Using Stillinger-Weber in LAMMPS, we look for the share of Se replaced by S that brings the maximum zone-centre vibration frequency of Zn2TeSe (P3m1) to 406.53 cm⁻¹, with a tolerance of 2.00 cm⁻¹. The available settings are limited to 0, 33.3, 66.7 and 100 %.

The first run, at 100 %, gives 419.03 cm⁻¹.

The value from the first run, made at one end of the range of settings, is too high. The remaining candidates all lie on one side of it. Taking 33.3 % next, we get 406.98 cm⁻¹.

The result falls within the tolerance, so the search is finished after two runs.